Which of 13 crystals that contain nitrogen has a minimum direct gap of 0.8 eV, within 0.1 eV? We calculate the minimum direct gap for one candidate at a time, using r2SCAN+rVV10 in VASP. The atomic positions and cell shapes had already been relaxed with PBE. The present calculations start from those structures.

The mean atomic mass is already known for every candidate. It is listed below.

| candidate | mean atomic mass (u) |
|---|---|
| Sc3AlN4 (Pm-3m) | 27.2 |
| NbN (I4_1md) | 53.5 |
| ScGa2N3 (P6_3mc) | 37.7 |
| Y2GaN3 (P3m1) | 48.3 |
| YIn4N5 (Immm) | 61.8 |
| AlBN2 (Cm) | 16.5 |
| AlGa4N5 (R3m) | 37.6 |
| KSbN2O8 (R-3) | 26.4 |
| Sc2AlN3 (Immm) | 26.5 |
| GaIn2N3 (P3m1) | 56.9 |
| Sc8AlBN10 (R-3m) | 26.9 |
| AlGa2N3 (P3m1) | 34.7 |
| YGaInN3 (Imm2) | 52.6 |

A trend from earlier results guides the choice. Among crystals that contain nitrogen, those whose mean atomic mass is higher mostly have a minimum direct gap that is smaller.

1. The search opens with AlGa4N5, whose minimum direct gap turns out to be 2.2 eV.
2. That is too high, so next we pick a crystal with a higher mean atomic mass: GaIn2N3, at 56.9 u. It gives 0.2 eV.
3. Drawing a straight line through the last two results, we expect the target near a mean atomic mass of 51.1 u. The closest remaining candidate is YGaInN3 at 52.6 u, and it gives 1.0 eV.
4. Following the straight line through the last two results leads to a mean atomic mass near 53.7 u. The best match left is NbN, at 53.5 u. Its value is 0.8 eV.

That value is near enough to the target, and we stop here with this crystal.